The task in this entry is to find the pressure at which the volume per atom of Al6Cu2Ru (I4/mmm) comes to 16.394 Å³, with a tolerance of 0.050 Å³. I use MACE-MPA-0 in MACE. Only the settings 0, 1.5, 3 and 4.5 GPa are open to calculation.

At 0 GPa the result is 16.510 Å³.

So far the result is too high. It is known that pressure lowers the volume per atom. This points me to 1.5 GPa, and that run gives 16.267 Å³.

Since the settings 0 GPa and 1.5 GPa are adjacent and bracket 16.394 Å³ without either coming within the tolerance, no setting satisfies the target. I take 0 GPa, with 16.510 Å³, as the closest result. Linear interpolation between the two suggests about 0.7 GPa.